### The thickness of a film with (110) faces needed for a chosen minimum direct gap in AlN (zinc blende)

For AlN (zinc blende), which thickness of a film with (110) faces brings the minimum direct gap to 3.207 eV, within 0.030 eV? We calculate it with r2SCAN+rVV10, using VASP 6.6.1. Before these calculations, the structures had been relaxed with r2SCAN. The settings we can actually compute are 4.6, 6.2, 7.7 and 9.3 Å, and no others.

At 9.3 Å the result is 3.416 eV.

The first run used an end of the available range and gave a value above the target. Only settings on one side remain, so 7.7 Å is run next. It gives 3.275 eV.

Good direction, not there yet. Going further to 6.2 Å gives 3.201 eV.

The result matches 3.207 eV within the tolerance, which ends the search after three runs.